**Screening of crystals of four elements for effective electron mass**

The search seeks, among 9 crystals of four elements, one with an effective electron mass of 0.74 mₑ to within 0.02 mₑ, calculating each candidate in turn with SCAN in VASP. Before these calculations, the structures were relaxed with r2SCAN. Earlier calculations provide the band gap for every candidate, as shown below.

```
candidate    structure  band gap (eV)
Ba3HfTi2O9        Pmm2           2.54
Sr3Hf2TiO9      P4/mmm           2.29
Pb5TeSe2S2       I-4m2           0.34
Zr2HfSiO8         C2/m           2.98
YScAl4N6            Cm           1.81
MgZn2PbTe4       P-4m2           0.93
LaTiNO2     I2_12_12_1           1.63
MgZnHgTe3         Imm2           0.84
Sc2AlGaO6        P-6m2           3.79
```

Among crystals of four elements, a larger band gap has mostly gone with a larger effective electron mass in earlier results. The choice of candidates follows this rule.

The first calculation, of YScAl4N6, yields 0.44 mₑ. Too low, so the search turns to a larger band gap, choosing Zr2HfSiO8 (2.98 eV), which gives 0.73 mₑ. This meets the target of 0.74 mₑ within the tolerance, so the crystal is the one looked for.